The question was which of 14 crystals of the Cu3Au type reaches a transverse speed of sound of 2.0 km/s within 0.1 km/s, and we answered it by calculating one candidate at a time with r2SCAN+rVV10 in VASP. The candidates and their known mean atomic mass are as follows.

```json
[
  {"candidate": "Ag3Hg", "mean atomic mass (u)": 131},
  {"candidate": "ZrIn3", "mean atomic mass (u)": 109},
  {"candidate": "InPt3", "mean atomic mass (u)": 175},
  {"candidate": "ZrCd3", "mean atomic mass (u)": 107},
  {"candidate": "ZrNi3", "mean atomic mass (u)": 67},
  {"candidate": "Al3Ir", "mean atomic mass (u)": 68},
  {"candidate": "Ni3Si", "mean atomic mass (u)": 51},
  {"candidate": "HfAg3", "mean atomic mass (u)": 126},
  {"candidate": "Ru3W", "mean atomic mass (u)": 122},
  {"candidate": "ScPd3", "mean atomic mass (u)": 91},
  {"candidate": "ScGa3", "mean atomic mass (u)": 64},
  {"candidate": "HgPd3", "mean atomic mass (u)": 130},
  {"candidate": "GaNi3", "mean atomic mass (u)": 61},
  {"candidate": "Ni3Ge", "mean atomic mass (u)": 62}
]
```

Among crystals of the Cu3Au type, a higher mean atomic mass has mostly gone with a lower transverse speed of sound in earlier results, and this guides which candidate to try.

1. The search began with ScPd3, with a result of 2.7 km/s.
2. The result exceeds the target, so the next choice was Ru3W, with its higher mean atomic mass of 122 u. It gives 3.6 km/s.
3. With Ru3W the value moved the wrong way, so the mean atomic mass is not the only factor at work, and we carried on with the remaining candidates. Since the result is too high, we chose InPt3, whose mean atomic mass is higher at 175 u, and obtained 2.0 km/s.

The result falls within the tolerance, so this is the crystal the search was looking for.